The aim is to identify, among 13 crystals of two elements, a crystal whose product of resistivity and mean free path is 6.3 ×10⁻¹⁶ Ω m² to within 0.3 ×10⁻¹⁶ Ω m². Candidates are calculated one after another with r2SCAN+D3(BJ) using the unnamed code.

The table below lists, for each candidate, the volume per atom obtained in earlier calculations.

| candidate | volume per atom (Å³) |
|---|---|
| ScC2 (P6/mmm) | 8.24 |
| AgAu3 (I4/mmm) | 17.12 |
| NbW (Cmmm) | 16.52 |
| NbMo (Cmmm) | 16.41 |
| RuO2 (rutile) | 10.33 |
| V2Ga (I4/mmm) | 13.44 |
| IrO2 (rutile) | 10.55 |
| V2Al (I4/mmm) | 13.75 |
| ScP2 (P6/mmm) | 16.24 |
| TaNb (Cmmm) | 17.76 |
| AgPd3 (I4/mmm) | 15.15 |
| V2Sn (I4/mmm) | 15.38 |
| V2In (I4/mmm) | 15.57 |

The search draws on a tendency seen in earlier results for crystals of two elements, where those with a larger volume per atom mostly have a smaller product of resistivity and mean free path.

V2Al is taken first. Its product of resistivity and mean free path comes out as 10.5 ×10⁻¹⁶ Ω m².

The value is above the target. Next comes a crystal with a larger volume per atom: TaNb, at 17.76 Å³. Its result is 4.2 ×10⁻¹⁶ Ω m².

On a straight line through the last two points, the target corresponds to a volume per atom of approximately 16.42 Å³. The nearest remaining crystal, NbMo (16.41 Å³), gives 6.4 ×10⁻¹⁶ Ω m².

This value lies within the tolerance, which identifies the crystal sought. The search stops after three runs.